We look for the strain along [0001] under uniaxial stress that brings the volume per atom of GaN (wurtzite) to 11.76 Å³ (tolerance 0.02 Å³), calculating with PET-OMat-S in UPET. Keep in mind that runs are restricted to -2, -1, 0, +1 and +2 %.

At -1 %, the result is 11.68 Å³. So far the result is too low. We know that stretching a crystal usually gives it more volume. That points to +1 %, which gives 11.84 Å³. A straight line through the last two runs reaches the target at about 0.0 %. The nearest available setting is 0 %, which gives 11.75 Å³. This meets the target, and we stop.